At which biaxial strain in the (001) plane does the band gap of Mg4Te2SeS (P-42m) hit 1.74 eV, within 0.01 eV? We find out by running LDA calculations in GPAW. Keep in mind that the calculations can only be done at -1, -0.5, 0, +0.5 and +1 %.

Starting point: 0 %, which gives 1.70 eV. That is too low, and one run does not show which way to move, so the second run goes at −1 %. It gives 1.63 eV.

From the last two runs, a linear estimate lands at about +0.57 %. The closest setting we can use is +0.5 %. Result: 1.74 eV. That is inside the tolerance, so the search stops here after three runs.